Screening crystals of space group R3m that contain selenium for their effective hole mass

The task here is to find, among 15 crystals of space group R3m that contain selenium, a crystal whose effective hole mass is 0.267 mₑ within 0.020 mₑ. Each candidate is calculated in turn with PBE in VASP 6.6.1.

Earlier calculations provide the minimum direct gap of every candidate. These values are collected in the following table.

```
candidate    minimum direct gap (eV)
Cd5Se4S                         0.52
Zn3Cd2Se2S3                     0.68
Mg4SnTeSe4                      1.31
Zn4SnTeSe4                      0.66
Mg2Zn3Se5                       1.46
MgZn3HgSe5                      0.31
Zn4Te2SeS                       0.38
VAu3Se3S                        0.72
NaYTeSe                         2.22
HgPb4Te4Se                      0.87
Mg6CdTe5Se2                     1.31
Mg2Cd3Te4Se                     0.61
CdPb6Te5Se2                     1.06
CdPb4Te4Se                      0.85
TaAu3Se3S                       0.92
```

To guide the choice, we rely on earlier results for crystals of space group R3m that contain selenium: in these, a larger minimum direct gap is mostly found together with a larger effective hole mass.

1. Starting with Zn4Te2SeS, we obtain an effective hole mass of 0.198 mₑ.
2. We are below the target, so a crystal with a larger minimum direct gap comes next. For Cd5Se4S, with 0.52 eV, the value is 0.168 mₑ.
3. With Cd5Se4S the value moves away from the target, which shows that the minimum direct gap is not the only factor. We carry on with the search. To raise the value, the next candidate is CdPb4Te4Se, with a larger minimum direct gap, namely 0.85 eV. Its result is 0.335 mₑ.
4. Drawing a straight line through the last two results, we expect the target near a minimum direct gap of 0.72 eV. The closest remaining candidate is VAu3Se3S (0.72 eV), which yields 0.425 mₑ.
5. Here the rule of thumb fails, since VAu3Se3S lies further from the target than before. Other factors besides the minimum direct gap play a part, and the search continues. Since the value is too high, we choose Mg2Cd3Te4Se, which has a smaller minimum direct gap of 0.61 eV. The calculation yields 0.259 mₑ.

The result agrees with the target within the tolerance, so the search ends with this crystal.